### Searching crystals of space group P6_3/mmc for a wanted band gap

The target is a band gap of 3.3 eV, within 0.1 eV, among 12 crystals of space group P6_3/mmc. Each candidate's band gap is calculated in turn with WC in SIESTA.

The mean nearest-neighbour distance for each candidate, from earlier calculations:

<table>
<tr><th>candidate</th><th>mean nearest-neighbour distance (Å)</th></tr>
<tr><td>Li3N</td><td>2.07</td></tr>
<tr><td>Ag</td><td>2.87</td></tr>
<tr><td>Pd</td><td>2.74</td></tr>
<tr><td>MgO</td><td>2.03</td></tr>
<tr><td>Na3Sb</td><td>3.12</td></tr>
<tr><td>VZn3N3</td><td>1.88</td></tr>
<tr><td>YAgO2</td><td>2.10</td></tr>
<tr><td>TiO2</td><td>1.81</td></tr>
<tr><td>RbO</td><td>2.21</td></tr>
<tr><td>PbTe</td><td>3.15</td></tr>
<tr><td>YN</td><td>2.31</td></tr>
<tr><td>RbGaTe2</td><td>3.06</td></tr>
</table>

For crystals of space group P6_3/mmc, earlier results show a smaller band gap mostly in those with a larger mean nearest-neighbour distance. The search follows this. The search begins with Ag, whose band gap is 0.0 eV. Too low. I moved to a smaller mean nearest-neighbour distance with TiO2 (1.81 Å), which gives 3.3 eV. This is the crystal in question. The search is finished after two runs.